The aim here is to find the biaxial strain in the (001) plane at which the mean nearest-neighbour distance of Ti3Al2Ni3 (Pm) reaches 2.536 Å, to within 0.002 Å. This was done with calculations using MEAM in LAMMPS 22 Jul 2025. It should be said that runs could only be carried out at -1, 0, +1 and +2 %, and no intermediate settings were considered.

Starting at 0 % gives a value of 2.520 Å.

It is known that stretching a crystal usually moves its atoms apart. As the result up to this point was too low, this pointed towards +1 %, which gave 2.536 Å. The run at +1 % gives 2.536 Å, close enough to 2.536 Å, and the search stopped here after two runs.